We search for the biaxial strain in the (110) plane that sets the volume per atom of PdCu3N (Pm-3m) to 12.126 Å³ within 0.030 Å³. Each run uses PBE in VASP. Calculations are available only at -1.5, 0, +1.5 and +3 %.

We start at 0 %. This gives 11.768 Å³.
The current result is too low. It is known that stretching a crystal usually gives it more volume. This points to +1.5 %, which yields 11.946 Å³.
A linear estimate from the last two runs points to about +3.0 %. We run the closest available setting, +3 %. This yields 12.143 Å³.
This agrees with the target within the tolerance, and the search ends.